**Crystals of space group P3m1 screened for a given band gap**

This search went through 10 crystals of space group P3m1 to find one with a band gap of 0.22 eV, within 0.03 eV, with the band gap obtained for each candidate in turn from PBEsol calculations in Elk. Before these calculations, the structures were relaxed with LDA. The mean atomic mass of each candidate was already known and is listed below.

| candidate | mean atomic mass (u) |
|---|---|
| GaAlSb2 | 85.1 |
| In3AsP2 | 80.2 |
| YScGaN3 | 40.9 |
| CdCuO2 | 52.0 |
| GaInSb2 | 107.0 |
| GaBSb2 | 81.0 |
| GaBSbAs | 69.3 |
| CdHgSeS | 106.0 |
| YScInN3 | 48.5 |
| YScAlN3 | 33.8 |

Previous results for crystals of space group P3m1 pointed to a smaller band gap in those with a higher mean atomic mass, and this served as the guide for the search.

CdHgSeS was taken first, and its band gap came out at 0.00 eV. Because the last result was too low, GaAlSb2, with a lower mean atomic mass of 85.1 u, was calculated next and gave 0.22 eV. That result matched 0.22 eV within the tolerance, so the search stopped after two runs.